Finding the strain along [100] under uniaxial stress at which the Fermi velocity of NiPtRu2 (P4/mmm) is 3.123 ×10⁵ m/s, within 0.009 ×10⁵ m/s, took several r2SCAN+rVV10 calculations in VASP 6.6.1, which I describe below. The crystal structures themselves had been relaxed beforehand with PBEsol. Runs are possible only at -2.4, -1.2, 0, +1.2 and +2.4 %, so that is the set of settings to choose from.

To begin with I tried 0 %, which gave 3.227 ×10⁵ m/s.

It was too high, and without a second point I had no idea which way to go, so I ran +1.2 % as well, giving 3.272 ×10⁵ m/s.

The last two runs, joined by a straight line, point to about −2.8 %. I ran the nearest setting available, −2.4 %, which came out at 3.121 ×10⁵ m/s.

Since this lies within the tolerance, the search was complete after three runs.